Which of these 12 crystals of space group P-6m2 that contain sulfur reaches a bulk modulus of 40 GPa? A miss of up to 1 GPa is allowed. We compute the bulk modulus of one candidate after another, using rVV10 in the unnamed code.

From earlier calculations we have the formation energy of all candidates. The table lists them.

| candidate | formation energy (eV/atom) |
|---|---|
| TaSbS4 | −0.52 |
| NbMoS4 | −1.05 |
| HfMoS4 | −1.15 |
| VSbS4 | −0.39 |
| GaTlSeS | −0.35 |
| W3MoS8 | −0.92 |
| WMoS4 | −0.93 |
| NbSbS4 | −0.54 |
| WMoSe2S2 | −0.73 |
| NbFeS4 | −0.75 |
| NbWS4 | −1.02 |
| PtMoS4 | −0.39 |

We use a rule from earlier results for crystals of space group P-6m2 that contain sulfur. A higher formation energy usually comes with a lower bulk modulus. This guides the choice. The first candidate is GaTlSeS. Its bulk modulus comes out at 30 GPa. That is too low. So we pick a crystal with a lower formation energy: WMoSe2S2, whose formation energy is −0.73 eV/atom. It gives 55 GPa. A straight line through the last two results puts the target at a formation energy of about −0.50 eV/atom. Of the candidates left, TaSbS4 comes nearest, at −0.52 eV/atom, and it gave 45 GPa. Too high. The next candidate should have a higher formation energy. We take VSbS4 (−0.39 eV/atom), which gives 40 GPa. That is the crystal we wanted. It took four runs.